## Worked solution: a target shear modulus among crystals of space group I-4m2

Here I look among 14 crystals of space group I-4m2 for one with a shear modulus of 117.03 GPa within 3.00 GPa, calculating each candidate in turn with PET-OMat-S in UPET.

I start from the volumes per atom found in earlier calculations, listed here for each candidate.

```
candidate    volume per atom (Å³)
AlIn2As3                   27.426
CoNiB2                      7.928
CoNiCuMo                   12.031
Zn5TeSe2S2                 23.300
AlIn2N3                    14.052
Sc5In2N7                   15.061
AlIn2P3                    24.372
SrGaCuP2                   19.482
InSb                       28.277
Ga3As2P                    22.797
MgZn2Se2S                  23.464
Al3GaIn4As8                26.443
In5SbAs4                   30.991
YFeNiSi2                   14.798
```

Earlier results for crystals of space group I-4m2 show that those with a larger volume per atom mostly have a lower shear modulus. I use this to choose the next candidate.

1. My first choice is Ga3As2P, which gives 40.48 GPa.
2. The value is too low, so the next candidate is CoNiB2, with a smaller volume per atom of 7.928 Å³. It yields 118.20 GPa.

With this I have found the crystal for the target of 117.03 GPa after two runs.